**AlB3Sb4 (P-43m): setting the formation energy by changing the share of Sb replaced by As**

At which share of Sb replaced by As does the formation energy of AlB3Sb4 (P-43m) reach 0.305 eV/atom, within 0.020 eV/atom? Calculations with PET-OMAD-S+D3(BJ) in UPET answer this. Only the values 0, 25, 50, 75 and 100 % can be sampled in the calculations.

The starting point is 75 %. It gives 0.213 eV/atom. Too low so far. To find the direction, a second run is made at 50 %, giving 0.298 eV/atom. The value is within the tolerance. No further runs are needed. The search took two runs.